# Searching crystals of space group Pm that contain germanium for a target mean nearest-neighbour distance

Target: a mean nearest-neighbour distance of 2.5632 Å, within 0.0300 Å. Candidates: 10 crystals of space group Pm that contain germanium. I calculate them one by one with PET-OMAD-S, in UPET 0.3.1. The mean atomic mass is known in advance for all candidates:

\begin{tabular}{lr}
\hline
candidate & mean atomic mass (u) \\
\hline
Ti3NbSi3Ge & 49 \\
ScVSiGe & 49 \\
HfTi3Si3Ge & 60 \\
Si4Ge3C & 43 \\
Si2GeSn & 62 \\
SiGe5N8 & 36 \\
Ta2Nb2Si3Ge & 88 \\
HfSi4GeN8 & 34 \\
TiPd2PtSi3Ge & 77 \\
Ti3PtGe4 & 79 \\
\hline
\end{tabular}

Previous results for crystals of space group Pm that contain germanium link mean atomic mass and mean nearest-neighbour distance. Those with a higher mean atomic mass mostly have a larger mean nearest-neighbour distance, and I choose on that basis.

I begin with HfTi3Si3Ge and get a mean nearest-neighbour distance of 2.5126 Å. Too low a result was obtained, and the next candidate, Si2GeSn, was picked for its higher mean atomic mass of 62 u. Its result is 2.4295 Å. Si2GeSn went the wrong way, contrary to the rule of thumb. The mean atomic mass does not decide everything. The search goes on. With the result below the target, TiPd2PtSi3Ge is calculated next, as its mean atomic mass of 77 u is higher. This yields 2.4715 Å. Below target. The next choice is Ti3PtGe4, with a higher mean atomic mass of 79 u, giving 2.5727 Å. So this is the one, and I stop here.